Objective: find the strain along [001] under uniaxial stress at which the volume per atom of BaS (rock salt) reaches 32.133 Å³ within 0.050 Å³. Each run is a PBEsol calculation in Quantum ESPRESSO. Runs are available only at the following settings: -2, -1, 0, +1 and +2 %.

Run 1, at -1 %: 31.667 Å³. Because stretching a crystal usually gives it more volume, and the value obtained so far is too low, the search moves to +1 %. This run gives 32.121 Å³. This meets the target within the tolerance, which concludes the search.